Candidates among crystals that contain germanium for a required mean nearest-neighbour distance

For 12 crystals that contain germanium, the mean nearest-neighbour distance is computed one by one with r2SCAN using VASP, until a value of 2.352 Å within 0.030 Å is found. Known values of the mean atomic mass are given for all candidates in the following table.

\begin{tabular}{lrr}
\hline
candidate & structure & mean atomic mass (u) \\
\hline
Zn2Cu4SiGeS8 & C2 & 46.38 \\
Ir6Si2Ge & P-6 & 142.46 \\
ZrHf4GeO12 & I222 & 59.43 \\
BaAg2GeSe4 & I-42m & 92.70 \\
MgGeCS & Pmm2 & 35.25 \\
Ti2WSi2Ge4 & C2 & 69.58 \\
MgGeP2 & Pna2\_1 & 39.72 \\
W4Si5Ge3 & Cm & 91.14 \\
ZnGeN2 & Pna2\_1 & 41.51 \\
Zr2SiGe3 & C2 & 71.40 \\
SiGeSnO6 & Cc & 35.05 \\
NaZn2Ge2 & I4/mmm & 59.80 \\
\hline
\end{tabular}

For crystals that contain germanium, a larger mean nearest-neighbour distance has mostly been found together with a higher mean atomic mass in earlier results, and candidates are chosen on this basis. A first calculation is made for BaAg2GeSe4, giving 2.577 Å. As the value lies above the target, Zr2SiGe3 is selected, having a lower mean atomic mass of 71.40 u. It gives 2.711 Å. Contrary to the rule of thumb, the result for Zr2SiGe3 moved away from the target. The mean atomic mass is therefore not a sufficient guide, and the search is continued. Since the result is too high, a lower mean atomic mass is required. The candidate MgGeP2 (39.72 u) gives 2.370 Å. The search is ended here, since this crystal is the one sought. It was found after three runs.